Finding the biaxial strain in the (10-10) plane that gives Mg4SiGeO8 (P3m1) a target density

For Mg4SiGeO8 (P3m1) we ask which biaxial strain in the (10-10) plane gives a density of 3.39 g/cm³ within 0.01 g/cm³. The answer comes from a series of rigid-ion Morse calculations carried out in LAMMPS. Only 0, +0.75, +1.5 and +2.25 % can be chosen as settings for a run.

The first run, at 0 %, gives 3.48 g/cm³. At this point the value is too high. Recall that stretching a crystal usually lowers its density. Following this, we move to +0.75 %, which gives 3.46 g/cm³. Right direction, not yet far enough. Going on to +1.5 % gives 3.43 g/cm³. From the last two runs, a straight line suggests +2.50 %. We take the nearest available setting, +2.25 %, and obtain 3.40 g/cm³. That is within the tolerance, and the search ends here.